Among 13 crystals of space group P3m1, a crystal with a mean nearest-neighbour distance of 2.26 Å (tolerance 0.03 Å) is sought. Each candidate is calculated separately with PBEsol in VASP 6.6.1. The following table gives the mean atomic mass of every candidate, which is available in advance.

```
candidate  mean atomic mass (u)
Sc2InN3                   41.13
CoNiPtSi6                 53.47
GaIn2AsP2                 72.71
AlIn2SbN2                 67.73
GdScO3                    50.04
HfTiVN3                   53.22
Ca2PI                     59.51
AlTlAsP                   84.31
In2B2PN3                  40.53
Ge7C                      65.05
InCuSnBi                 126.51
AgSbTeO                   93.31
MoSi4C5                   26.83
```

In earlier results for crystals of space group P3m1, crystals with a higher mean atomic mass mostly also had a larger mean nearest-neighbour distance, and this is used to direct the search.

The first candidate is HfTiVN3. Its mean nearest-neighbour distance is 2.12 Å.

Since the value falls short of the target, the search moves to a higher mean atomic mass. Ge7C, at 65.05 u, gives 2.28 Å.

The search is complete: the crystal sought has been identified after two runs.